### Which strain along [010] under uniaxial stress brings the volume per atom of BiSbO4 (Cmmm) to a set value

We look for the strain along [010] under uniaxial stress that brings the volume per atom of BiSbO4 (Cmmm) to 14.938 Å³, allowing a deviation of 0.010 Å³. The runs are PBE calculations carried out in VASP. Calculations are available only at 0, +0.8, +1.6 and +2.4 %, so the answer has to be chosen from among these settings.

We begin at 0 % and obtain 14.752 Å³.

As the value we have is too low, we use the fact that stretching a crystal usually gives it more volume to decide where to go next. This points to +1.6 %, for which the calculation gives 14.942 Å³.

This meets the target of 14.938 Å³: at +1.6 % the result is 14.942 Å³, after two runs in all.